Screening crystals that contain gadolinium for a target maximum atomic spin moment

Of 13 crystals that contain gadolinium, which reaches a maximum atomic spin moment of 7.04 μB (tolerance 0.01 μB)? Each candidate is calculated in turn with r2SCAN in the unnamed plane-wave code. Known volume per atom per candidate, taken from previous calculations:

| candidate | structure | volume per atom (Å³) |
|---|---|---|
| GdB3C3 | R3m | 9.959 |
| GdLuIn2 | Heusler | 25.936 |
| Gd2CuO4 | I4/mmm | 12.754 |
| GdY3Sc4O12 | Pm | 12.315 |
| NaGdInHg | P4/nmm | 25.299 |
| GdScO3 | Pnma | 12.513 |
| Gd3GaO6 | R3 | 13.530 |
| GdPtBi | half-Heusler | 25.566 |
| NaGdO2 | I4_1/amd | 14.163 |
| Gd2O3 | R-3c | 15.302 |
| GdNiSb | half-Heusler | 21.590 |
| Gd4BiSbC4 | P4/mmm | 20.771 |
| GdY3Ga4O12 | Pm | 11.041 |

Guide for the search: in crystals that contain gadolinium, earlier results pair a larger volume per atom mostly with a larger maximum atomic spin moment.

The first candidate, NaGdO2, gives 6.86 μB.

Since the value is below the target, GdNiSb follows, with its larger volume per atom of 21.590 Å³. It gives 7.03 μB.

GdNiSb meets the target with 7.03 μB, after two runs.